We searched for the pressure that brought the lattice parameter a of YNbCoAu (Amm2) to 4.05 Å, to within 0.03 Å, using MACE-MPA-0 calculations in MACE 0.3.16. Only a fixed set of settings was available for the simulations: 0, 3, 6 and 12 GPa.

At 6 GPa, the starting point, the result was 3.99 Å. Since the result fell short and a single run said nothing about the direction, 0 GPa was tried next. It gave 3.89 Å. Fitting a straight line to the last two runs gave an estimate of about 9.6 GPa. The closest available setting was 12 GPa, and it yielded 4.12 Å. Although 4.05 Å fell between the values for 6 GPa and 12 GPa, neither was within the tolerance, and no setting lay between them. 6 GPa was the closer, giving 3.99 Å. A straight-line estimate between the pair placed the target at about 8.8 GPa.